At which biaxial strain in the (001) plane does the volume per atom of SiGe2SnO8 (C2/m) reach 9.677 Å³, within 0.010 Å³? We answer this with rigid-ion Morse calculations in LAMMPS 22 Jul 2025. Runs can be carried out at -1, -0.5, 0, +0.5 and +1 % but not in between or beyond these settings.

A first calculation at 0 % yields 9.728 Å³. So far the value is too high. Since stretching a crystal usually gives it more volume, the next run moves to the side that this points to, with -0.5 %, and gives 9.673 Å³. With the result inside the tolerance around the target of 9.677 Å³, the search is complete. An interpolation between the runs places the exact value of 9.677 Å³ at roughly -0.464 %.